Target: a density of 4.260 g/cm³ ± 0.010 g/cm³ for CsCaF3 (cubic perovskite), by adjusting the biaxial strain in the (001) plane. Calculations: LDA, CP2K. Runs are restricted to -2, -1, 0, +1 and +2 %, and no other settings can be requested.

A first run at 0 % yields 4.394 g/cm³.

So far the result is too high. It is known that stretching a crystal usually lowers its density, so +1 % is the next setting to try. It gives 4.326 g/cm³.

A straight line through the last two runs reaches the target at about +2.0 %. The nearest available setting is +2 %, which gives 4.259 g/cm³.

This meets the target of 4.260 g/cm³ within tolerance, and the search ends after three runs in total.